The band gap of 8 crystals that contain hafnium is calculated one by one with vdW-DF-C09 in SIESTA 5.4.2 until one comes within 0.03 eV of 3.78 eV. The calculations start from structures that had been relaxed beforehand with PBE+D3(BJ).

The mean atomic mass of each candidate is already known and is listed below.

```
candidate          mean atomic mass (u)
HfCl4 (P2/c)                       64.1
HfReSeS3 (P3m1)                    90.0
Hf2TiTe3Se3 (Cm)                  113.8
HfTeSe (P3m1)                     128.4
HfPtS4 (P2/m)                      83.6
ZrHf2SiSe8 (Amm2)                  92.3
Zr2Hf3S10 (C2/m)                   69.2
ZrHf3S8 (C2/m)                     73.6
```

Since earlier results for crystals that contain hafnium show that those with a higher mean atomic mass mostly have a smaller band gap, the mean atomic mass of each candidate offered a guide to where its band gap would lie. Starting with HfTeSe, the calculation gives 0.00 eV. This is below the target, and HfCl4 is chosen next for its lower mean atomic mass of 64.1 u. It yields 3.77 eV. This crystal is the one that was looked for, and the search ends after two runs.